The task: find one of 11 films with (110) faces that contain selenium whose electron affinity is 3.797 eV, within 0.050 eV. We calculate candidates one by one with r2SCAN in VASP. All structures are first relaxed with PBEsol. Only then do we compute the values.

Earlier calculations give the band gap of each candidate. The table lists them.

```
candidate,crystal structure,film,band gap (eV)
Ti3Sn3Se2S10(110),–,"8 Å, Se at the surface",0.80
PbSe(110),rock salt,10.8 Å,0.21
BeSe(110),zinc blende,10.9 Å,2.84
HgSe(110),–,"9 Å, Se at the surface",0.80
Pb2SeS(110),P4/mmm,9.0 Å,0.92
MgCdSe2(110),I-42d,8.5 Å,2.58
Sn7Se5S2(110),C2/m,8.1 Å,0.84
GaAgSe2(110),I-42d,4.2 Å,2.60
Cd2As2SeO6(110),–,"11 Å, Se at the surface",2.09
GeSe2(110),I-42d,10.2 Å,1.67
ZnSe(110),zinc blende,12.0 Å,2.31
```

Earlier data on films with (110) faces that contain selenium show a trend. Those with a larger band gap mostly have a smaller electron affinity. We let this trend guide the search.

Ti3Sn3Se2S10(110) goes first. It gives 5.484 eV. The result lies above the target. The next candidate needs a larger band gap. We take BeSe(110) (2.84 eV) and get 3.413 eV. The last two results give a linear estimate: a band gap of about 2.46 eV. We take MgCdSe2(110), at 2.58 eV, as the nearest remaining candidate. It gives 3.775 eV. This is within the tolerance of the target, and the search stops after three runs.